The aim was to find, among 12 crystals that contain niobium, a crystal with a volume per atom of 18.2 Å³ within 0.3 Å³. Calculations used HSE06 in the unnamed plane-wave code, one candidate after another.

Below, the candidates are listed with their known mean atomic mass.

<table>
<tr><th>candidate</th><th>structure</th><th>mean atomic mass (u)</th></tr>
<tr><td>NbSi2</td><td>Cmcm</td><td>49.69</td></tr>
<tr><td>Ti2Nb2CN3</td><td>P4mm</td><td>41.95</td></tr>
<tr><td>NbAl5Ir2</td><td>I4/mmm</td><td>76.53</td></tr>
<tr><td>Ta4Nb</td><td>I4/m</td><td>163.34</td></tr>
<tr><td>NbAlN2</td><td>P3m1</td><td>36.98</td></tr>
<tr><td>ZrNb3C4</td><td>Cmmm</td><td>52.25</td></tr>
<tr><td>NbB</td><td>rock salt</td><td>51.86</td></tr>
<tr><td>TaNb2In</td><td>P2/c</td><td>120.40</td></tr>
<tr><td>Nb3W</td><td>Fm-3m</td><td>115.64</td></tr>
<tr><td>Nb2AlC</td><td>R-3m</td><td>56.20</td></tr>
<tr><td>NbB</td><td>Cmcm</td><td>51.86</td></tr>
<tr><td>NbAl2W5</td><td>P-4m2</td><td>133.26</td></tr>
</table>

The choice of candidates followed a trend from earlier results for crystals that contain niobium. In these, the mean atomic mass and the volume per atom mostly rise together.

For Nb2AlC, the first candidate, the volume per atom is 14.7 Å³. To raise the result, we chose Nb3W, whose mean atomic mass is higher (115.64 u). This gives 17.2 Å³. A straight line through the last two results puts the target at a mean atomic mass of about 139.42 u. Of the remaining candidates, NbAl2W5 comes nearest (133.26 u). It gives 15.5 Å³. The result for NbAl2W5 runs against the expected trend. So the mean atomic mass does not fully determine the outcome. To raise the result, we chose Ta4Nb, whose mean atomic mass is higher (163.34 u). This gives 18.1 Å³. The result lies within the tolerance. This crystal is the one sought for a target of 18.2 Å³, found after four runs.